**Search over pressure for a target change in volume per atom in ZrNbCN (P4/mmm)**

We search for the pressure at which the change in volume per atom of ZrNbCN (P4/mmm) reaches -3.0 % within 0.2 %, using PET-OMat-S calculations in UPET 0.3.1. The available settings are limited to 4, 8, 12 and 16 GPa.

We start at 16 GPa and obtain -5.4 %.

Because the first run already sits at the end of the available range and its result is too low, the search continues on the one remaining side with 8 GPa, which yields -2.9 %.

This value is within the tolerance, which ends the search.

By interpolation, the value would equal -3.0 % at approximately 8.32 GPa.